We search 10 crystals of space group P4_2/mnm for a maximum zone-centre phonon frequency without LO shift of 391.95 cm⁻¹, within 20.00 cm⁻¹, calculating one candidate after another with PBEsol in VASP.

This table gives the known mean atomic mass for every candidate.

| candidate | mean atomic mass (u) |
|---|---|
| BaO | 76.66 |
| SiO2 | 20.03 |
| MoO2 | 42.65 |
| BeO | 12.51 |
| AlP | 28.98 |
| TiO2 | 26.62 |
| Ge | 72.63 |
| ZrO2 | 41.07 |
| MgTa2O6 | 53.58 |
| GaN | 41.87 |

We can use what is known for crystals of space group P4_2/mnm. In earlier results, those with a higher mean atomic mass mostly had a lower maximum zone-centre phonon frequency without LO shift, so that is how we pick. For TiO2, the first candidate, the maximum zone-centre phonon frequency without LO shift is 793.75 cm⁻¹. That is too high, so the next pick has a higher mean atomic mass: MgTa2O6, at 53.58 u. It gives 878.48 cm⁻¹. Against the rule of thumb, MgTa2O6 landed further from the target. The mean atomic mass clearly is not the whole story, so we keep going. Since that is too high, we choose BaO, with a higher mean atomic mass of 76.66 u, and obtain 385.84 cm⁻¹. That is close enough to 391.95 cm⁻¹. This crystal is the answer, and the search took three runs.